### A target density of states near the Fermi level among films with (0001) faces

One at a time, 11 films with (0001) faces are calculated with LDA in the unnamed code until one shows a density of states near the Fermi level of 0.67 states/eV per atom, within 0.03 states/eV per atom.

For each candidate, earlier calculations give the mean nearest-neighbour distance shown in the table.

\begin{tabular}{lrrr}
\hline
candidate & crystal structure & film & mean nearest-neighbour distance (Å) \\
\hline
Ru3Mo(0001) & P6\_3/mmc & 6.4 Å & 2.571 \\
Ti2O3(0001) & R-3c & 6.9 Å & 1.891 \\
Ag(0001) & P6\_3/mmc & 7.1 Å & 2.816 \\
Mg3Mn3Ir2(0001) & – & 8 Å, Mg at the surface & 2.414 \\
Mn3Ir(0001) & – & 8 Å, Mn at the surface & 2.332 \\
Mn3Al3Ir2(0001) & – & 8 Å, Al at the surface & 2.437 \\
TaGe2(0001) & – & 9 Å, Ge at the surface & 2.586 \\
TaGeAs(0001) & – & 9 Å, As at the surface & 2.613 \\
Co(0001) & hcp & 17.9 Å & 2.386 \\
TaSiGe(0001) & – & 9 Å, Si at the surface & 2.530 \\
TaAlGe(0001) & – & 9 Å, Al at the surface & 2.614 \\
\hline
\end{tabular}

For films with (0001) faces, earlier results indicate that the density of states near the Fermi level is mostly lower where the mean nearest-neighbour distance is larger. The search uses this as a guide. First comes Ru3Mo(0001), with a density of states near the Fermi level of 1.15 states/eV per atom. Too high a result calls for a larger mean nearest-neighbour distance, and Ag(0001), with 2.816 Å, gives 0.29 states/eV per atom. A straight line through the last two results puts the target at a mean nearest-neighbour distance of about 2.708 Å. Of those left, TaAlGe(0001) comes nearest (2.614 Å), and it gives 0.67 states/eV per atom. Since this is within the tolerance of the target value, this crystal is the one that was looked for, found after three runs.